Finding a crystal with a wanted transverse speed of sound among crystals that contain aluminium

We are looking for a crystal among 13 crystals that contain aluminium whose transverse speed of sound is 3.1 km/s, to within 0.1 km/s. Each candidate is calculated with PBE in VASP, one after the other. The following table lists the mean atomic mass of each candidate, known before the search.

```
candidate,mean atomic mass (u)
GaAlSb2 (R3m),85.1
GaAlSb2 (P3m1),85.1
Al5As2P3 (I-4m2),37.8
Al4SbAs3 (R3m),56.8
GaAl3N4 (P-43m),25.8
ZrAlB4 (Pmmm),26.9
ScAl2Ru3 (P-3m1),67.0
Al2GaB2N5 (R3m),21.5
Ca4Al6SO12 (I-43m),23.8
AlCo3C (Pm-3m),43.2
VAlFe2 (Heusler),47.4
YScAlInN4 (P2/m),41.5
AlGa2InSb4 (Cm),96.0
```

A useful guide comes from earlier results for crystals that contain aluminium: where the mean atomic mass is higher, the transverse speed of sound is mostly lower.

The first candidate is Ca4Al6SO12, and its transverse speed of sound comes out as 3.6 km/s.

Too high. We therefore moved to a higher mean atomic mass and took Al5As2P3, with 37.8 u. It yields 3.9 km/s.

The result for Al5As2P3 moved away from the target, against the rule of thumb, so the mean atomic mass is not all that counts. Since the value is too high, we picked Al4SbAs3, which has a higher mean atomic mass of 56.8 u. The result is 3.1 km/s.

This crystal is the one we were looking for, so the search stops here.